For W2TeSe3 (single layer), the aim is a mean nearest-neighbour distance of 2.5712 Å, within 0.0010 Å. The biaxial strain in its plane is varied, and each setting is calculated with PBE in GPAW. No settings other than -2, -1, 0, +1 and +2 % can be run.

The first setting tried is 0 %. It gives 2.5772 Å.

So far the value is too high. The relevant fact is that stretching a crystal usually moves its atoms apart. Accordingly, -2 % is tried next. Its result is 2.5667 Å.

Fitting a straight line through the last two runs suggests about -1.1 %. At -1 %, the nearest available setting, the value is 2.5718 Å.

The run at -1 % meets the target with a value of 2.5718 Å. This required three runs in total.

The following table summarizes every run in chronological order.

```
strain (%),mean nearest-neighbour distance (Å)
0,2.5772
-2,2.5667
-1,2.5718
```